We determine the pressure at which the mean nearest-neighbour distance of Ta2WMoN4 (P3m1) reaches 2.1797 Å within 0.0007 Å, using r2SCAN-L calculations in VASP 6.6.1. The accessible settings are limited to 0, 2, 4 and 8 GPa.

Initially, at 0 GPa, the value is 2.1852 Å.

Because pressure usually brings the atoms closer together, a result that is too high points to 2 GPa as the next setting. This run gives 2.1818 Å.

Linear estimation from the last two points suggests about 3.2 GPa, so 4 GPa is run next, yielding 2.1783 Å.

Between the adjacent settings 2 GPa and 4 GPa, the results enclose the target of 2.1797 Å. Neither lies within the tolerance, however. The best available setting is 4 GPa, giving 2.1783 Å. A linear estimate puts the target at roughly 3.2 GPa.

The table below collects every run reported here, ordered as carried out.

| pressure (GPa) | mean nearest-neighbour distance (Å) |
|---|---|
| 0 | 2.1852 |
| 2 | 2.1818 |
| 4 | 2.1783 |